The objective is a band gap of 1.486 eV for AlBP2 (Pm), to within 0.007 eV, by adjusting the strain along [001] under uniaxial stress. Each run is an mBJ calculation in VASP. The crystal structures used here had previously been relaxed with PBE. Only the following settings can be evaluated: -1, -0.5, 0, +0.5 and +1 %.

The search begins at −0.5 %, which gives 1.465 eV. This is below the target. As a single run does not show in which direction to move, a second run is made at −1 %. It gives 1.489 eV. This satisfies the tolerance, and the search is concluded.